The task is to find which of 14 crystals that contain germanium has a shear modulus of 74 GPa, within 3 GPa. The shear modulus is calculated for one candidate at a time, with SevenNet-l3i5 in SevenNet 0.13.0.

For each candidate, the volume per atom is already known from previous calculations. The table collects these values.

```
candidate            volume per atom (Å³)
LuFe6Si3Ge3 (P-6m2)                  13.2
Ge3N4 (P6_3/m)                       12.7
La2MgGeO6 (P4/mmm)                   11.9
Ge2SnPb (R3m)                        31.2
Li2ZnGeSe2S2 (Fmm2)                  22.0
SiGe3N4O2 (P1)                       13.6
Si2Ge3Sn (Pmn2_1)                    24.2
YCu2SiGe (I4mm)                      16.4
Zn2Si2GeO8 (C2/m)                    11.5
Ni5Pt3Si5Ge3 (Pm)                    13.9
HfSiGe2O8 (P2)                        9.7
NiPtSiGe (P2_1/m)                    14.6
TiWSi2Ge2 (F222)                     15.0
AuPtGe2 (Pnnm)                       18.8
```

Within crystals that contain germanium, the shear modulus is mostly lower where the volume per atom is larger. This rule from earlier results directs the search.

The first candidate is La2MgGeO6. Its shear modulus comes out as 91 GPa. The result is too high. So the search turns to a larger volume per atom. The choice is TiWSi2Ge2, at 15.0 Å³. Its result is 68 GPa. A linear estimate from the last two results gives a volume per atom of about 14.2 Å³. The closest remaining candidate is Ni5Pt3Si5Ge3, with 13.9 Å³. Its result is 43 GPa. Contrary to the rule of thumb, Ni5Pt3Si5Ge3 moved the result away from the target. Other factors besides the volume per atom play a part. The search goes on from here. To bring the value up, a candidate with a smaller volume per atom is needed. Ge3N4, whose volume per atom is 12.7 Å³, gives 73 GPa. The target of 74 GPa is reached within the tolerance. This crystal is the answer, found after four runs.